Finding the biaxial strain in the (0001) plane at which PbSb2O6 (P-31m) has the required band gap

PBE0@PBE calculations in GPAW 26.7.0 are used to find at which biaxial strain in the (0001) plane the band gap of PbSb2O6 (P-31m) equals 4.405 eV, within 0.030 eV. The crystal structures had been relaxed with r2SCAN before these calculations. Calculations can be carried out only at the following settings: -4.5, -3, -1.5 and 0 %.

Starting at 0 %, the result is 4.018 eV. With the first run at the end of the available range and its result too low, all remaining candidates lie on one side. -1.5 % is tried next and gives 4.217 eV.

Drawing a straight line through the last two results points to about -2.9 %. At -3 %, the nearest setting available, the result is 4.426 eV. This meets the target of 4.405 eV within the tolerance, and no further runs are needed after three runs.